We want the pressure at which NbRuN2 (P4/mmm) has a maximum zone-centre phonon frequency without LO shift of 449.8 cm⁻¹, to within 2.0 cm⁻¹. To find it we run PET-MAD-S 1.6 in UPET 0.3.1 at several settings. Calculations can be done at 0, 3, 6, 9 and 12 GPa, and at no other setting.

We start at 0 GPa and get 419.8 cm⁻¹. The first run sat at one end of the available range and came out too low, so only settings on one side remain. The next run uses 3 GPa and gives 430.2 cm⁻¹. The linear estimate from the two latest results is about 8.7 GPa. At 9 GPa, the nearest available setting, the result is 449.9 cm⁻¹. The result lies within the tolerance, and we stop the search at this point.

All runs from the steps above are gathered here in order of execution.

```
pressure (GPa)  max. phonon at Γ, no LO shift (cm⁻¹)
0                                              419.8
3                                              430.2
9                                              449.9
```